Finding the pressure that gives Cs2AgBiBr6 (Fm-3m) a chosen density

We ask at which pressure the density of Cs2AgBiBr6 (Fm-3m) reaches 6.67 g/cm³, within 0.20 g/cm³, and answer with PBE calculations in the unnamed code. Here the calculation accepts only a few settings, namely -2, -1, 0, 1.8, 4.2, 9, 18, 30, 45 and 60 GPa.

The first run, at 9 GPa, gives 5.88 g/cm³.
The value so far is too low. Since pressure raises the density, we move to 30 GPa, which gives 7.29 g/cm³.
A linear estimate from the last two runs points to about 20.8 GPa. We run at 18 GPa, the closest setting we have, and get 6.59 g/cm³.
That value lies close enough to the target, 6.67 g/cm³, and we stop after three runs.